### Pressure needed for a given lattice parameter a in GaN (wurtzite)

The aim is to find the pressure at which GaN (wurtzite) has a lattice parameter a of 3.1545 Å, within 0.0020 Å. Method: PBEsol in ABINIT 10.8.3. Runs are possible only at the following settings: 0, 1.5, 3, 4.5 and 6 GPa.

A run at 0 GPa yields 3.1868 Å.

1.5 GPa comes next, because pressure usually shortens the lattice parameters and the value so far is too high. It gives 3.1784 Å.

A linear estimate from the last two runs puts the target near 5.8 GPa. The closest setting, 6 GPa, gives 3.1550 Å.

This is within the tolerance of the target, so the search ends.